Which of 13 films with (110) faces has an electron affinity of 1.52 eV, within 0.20 eV? Calculations with PBEsol in VASP answer this, one candidate at a time.

The table below gives the band gap of every candidate, taken from earlier calculations.

| candidate | crystal structure | film | band gap (eV) |
|---|---|---|---|
| Mg2ZnSnO4(110) | I4mm | 8.7 Å | 2.0 |
| HgS(110) | – | 10 Å, S at the surface | 0.5 |
| Si(110) | Ia-3 | 9.3 Å, H-capped | 0.4 |
| Na2Li3I5(110) | – | 10 Å, Na at the surface | 3.2 |
| C(110) | diamond | 6.3 Å, H-capped | 2.3 |
| LiH(110) | rock salt | 14.1 Å | 2.8 |
| CsCl(110) | rock salt | 4.9 Å | 4.5 |
| PbS(110) | rock salt | 16.7 Å | 0.8 |
| TaBO4(110) | I4_1/amd | 4.4 Å | 2.9 |
| CuI(110) | zinc blende | 18.9 Å | 1.4 |
| InN(110) | zinc blende | 3.5 Å | 1.2 |
| KNaLi2Te2(110) | Pmma | 7.0 Å | 1.8 |
| GeS2(110) | I-42d | 13.8 Å | 2.0 |

Earlier results for films with (110) faces show that those with a larger band gap mostly have a smaller electron affinity. This guides the choice among the candidates.

A first calculation, for PbS(110), gives 3.74 eV. The value is above the target, and the next candidate is therefore LiH(110), whose band gap of 2.8 eV is larger. Its result is 1.48 eV. This is the crystal that was sought, and the search ends here.